What biaxial strain in the (001) plane gives Si3Sn (P-4m2) the mean nearest-neighbour distance we are after

To find the biaxial strain in the (001) plane at which Si3Sn (P-4m2) has a mean nearest-neighbour distance of 2.472 Å (within 0.001 Å), I did a series of PBE runs with GPAW. We can run at -0.75, 0, +0.75 and +1.5 %, but not at anything in between or beyond those.

At 0 %, the starting point, the result was 2.455 Å.

So far the value had come out too low. As stretching a crystal usually moves its atoms apart, the sensible next step was +1.5 %, and that run gave 2.472 Å.

That falls within the tolerance, so no further runs were needed.